**Finding the strain along [100] under uniaxial stress at which Li2ZnSnS4 (I-42m) reaches a target volume per atom**

We sought the strain along [100] under uniaxial stress at which the volume per atom of Li2ZnSnS4 (I-42m) reaches 21.595 Å³, within 0.006 Å³, using PBE calculations in ABINIT 10.8.3. Within this study, runs can be made at -1.5, -0.75, 0, +0.75 and +1.5 % and at no other setting.

The first run, at 0 %, gives 21.648 Å³. At this stage the result was too high. It is known that stretching a crystal usually gives it more volume, so -1.5 % was chosen next, giving 21.593 Å³. Since this result is within the tolerance, no further runs were needed. In total, the search took two runs.